Search among 11 crystals that contain bismuth for a band gap of 0.988 eV, within 0.030 eV. Method: G0W0@PBE in VASP, one candidate per run. Before these calculations, all structures had been relaxed with rev-vdW-DF2.

Candidates and their known mean atomic mass:

\begin{tabular}{lrr}
\hline
candidate & structure & mean atomic mass (u) \\
\hline
GaGe2BiS5 & P3m1 & 64.92 \\
Ge2BiSbS5 & P3m1 & 70.70 \\
Ge2BiSbTe5 & P3m1 & 123.78 \\
InGe2BiS5 & P3m1 & 69.93 \\
AuBiNF & P3m1 & 109.74 \\
CuBiNF & P3m1 & 76.38 \\
ScGe2BiS5 & P3m1 & 62.17 \\
Pb2Bi2Se5 & P-3m1 & 136.36 \\
InBiS2 & P3m1 & 96.98 \\
GeBi4Te7 & P-3m1 & 150.15 \\
GeBi3SbTe7 & P3m1 & 142.88 \\
\hline
\end{tabular}

Earlier results for crystals that contain bismuth show that those with a higher mean atomic mass mostly have a smaller band gap. This guides the choice of candidates. The first candidate is Pb2Bi2Se5, with a band gap of 0.597 eV. Below target. InBiS2, whose mean atomic mass is lower at 96.98 u, gives 1.743 eV. Linear estimate: target at mean atomic mass ≈ 122.92 u. The closest remaining candidate, Ge2BiSbTe5 at 123.78 u, gives 0.535 eV. The last two results, joined by a straight line, place the target near a mean atomic mass of 113.73 u. AuBiNF, with 109.74 u, is closest of those left. Result: 0.975 eV. With a target of 0.988 eV, this crystal meets the criterion, and no further crystals are needed.